At what share of Mo replaced by Ta does the formation energy of WMo3N4 (P-6m2) reach -1.0809 eV/atom, within 0.0300 eV/atom? To be settled by PBEsol calculations in the unnamed plane-wave code. Only 0, 33.3, 66.7 and 100 % can be run, and nothing else is available.

Began at 66.7 % and got -0.8724 eV/atom. That is above the target. With only one point the direction is unclear, so a second run at 100 %, giving -1.0794 eV/atom. That meets the target of -1.0809 eV/atom within tolerance. No further runs needed.